## Selection of a crystal from crystals that contain platinum by its maximum zone-centre phonon frequency without LO shift

A crystal with a maximum zone-centre phonon frequency without LO shift of 171.56 cm⁻¹, to within 8.00 cm⁻¹, is to be found among 13 crystals that contain platinum. Each candidate is calculated in turn with r2SCAN in the unnamed code.

Known values of the mean atomic mass for the candidates are given in the following table.

```
candidate              mean atomic mass (u)
PdPt3 (I4/mmm)                        172.9
Fe2NiPt5 (I4/mmm)                     143.2
PdPtSi (half-Heusler)                 109.9
Fe2PtPb (F-43m)                       128.5
PtTe (P4_2/mmc)                       161.3
SrPtSb (P-6m2)                        134.8
FePt (P4/mmm)                         125.5
AgPt (P4/nmm)                         151.5
PtSe (P4_2/mmc)                       137.0
Al4NiPt3 (R3)                          94.0
PtRhMo2 (P4mm)                        122.5
ZnAgPt2 (P4/mmm)                      140.9
Al5Cu3Pt2 (P4/mmm)                     71.6
```

In the earlier results for crystals that contain platinum, the maximum zone-centre phonon frequency without LO shift was mostly lower for crystals whose mean atomic mass is higher. This trend guided the order in which candidates were examined.

First, FePt is calculated, giving a maximum zone-centre phonon frequency without LO shift of 239.92 cm⁻¹. The last value lies above the target. Moving to a higher mean atomic mass, AgPt (151.5 u) is calculated, and 179.23 cm⁻¹ is obtained. The target of 171.56 cm⁻¹ is matched within the tolerance by this crystal, and the search was closed after two runs.